Setting the mean nearest-neighbour distance of LaScAl2O6 (Imm2) by variation of biaxial strain in the (001) plane

For LaScAl2O6 (Imm2), the biaxial strain in the (001) plane was sought at which the mean nearest-neighbour distance equalled 1.9445 Å to within 0.0010 Å. The mean nearest-neighbour distance was calculated with PBEsol using VASP. Only the settings -1.6, -0.8, 0, +0.8 and +1.6 % were accessible to the calculations.

A first calculation was carried out at 0 % and gave 1.9579 Å.

The current value was too high, and because stretching a crystal usually moves its atoms apart, the search turned to the side this implied. At -0.8 % the result was 1.9513 Å.

A straight line through the last two results reached the target at about -1.62 %. The nearest available setting was -1.6 %, which gave 1.9439 Å.

The value was within the tolerance, so the search concluded after three runs.

The following table records every run in the sequence in which it was carried out.

| strain (%) | mean nearest-neighbour distance (Å) |
|---|---|
| 0 | 1.9579 |
| -0.8 | 1.9513 |
| -1.6 | 1.9439 |